We look for a crystal among 10 films with (001) faces with an ionisation energy of 6.533 eV, to within 0.090 eV. Each run covers one candidate, with HSE06@PBE in GPAW 26.7.0. The crystal structures were relaxed beforehand with PBEsol.

Earlier calculations give the following band gap for the candidates:

| candidate | crystal structure | film | band gap (eV) |
|---|---|---|---|
| MgSiO3(001) | C2/c | 4.9 Å | 5.10 |
| CsHgSe(001) | – | 7 Å, Cs at the surface | 1.59 |
| In2O3(001) | C2/c | 5.3 Å | 3.05 |
| Zr2Hf3O10(001) | – | 8 Å, Zr at the surface | 4.92 |
| NbAlO4(001) | C2/m | 6.2 Å | 5.75 |
| HfO2(001) | I4_1/amd | 5.2 Å | 5.37 |
| ZrS2(001) | P2_1/c | 9.3 Å | 2.06 |
| ZrSiO4(001) | – | 13 Å, O at the surface | 6.28 |
| KF(001) | rock salt | 5.3 Å | 7.06 |
| MoPbO4(001) | I4_1/a | 9.0 Å | 3.76 |

Earlier results for films with (001) faces show that those with a larger band gap mostly have a higher ionisation energy. This guides the choice.

Starting with In2O3(001), we obtain an ionisation energy of 8.085 eV.

This is too high, so next is a crystal with a smaller band gap: CsHgSe(001), with 1.59 eV. It gives 2.736 eV.

A linear estimate from the last two results places the target near a band gap of 2.63 eV. The closest remaining candidate is ZrS2(001), at 2.06 eV, which gives 5.864 eV.

With all three runs done, the search has not reached its target of 6.533 eV. The band gap sought should fall between 2.06 eV and 3.05 eV, as the results and the search rule indicate, but the untried candidates all lie outside that range. The closest value, 5.864 eV, belongs to ZrS2(001).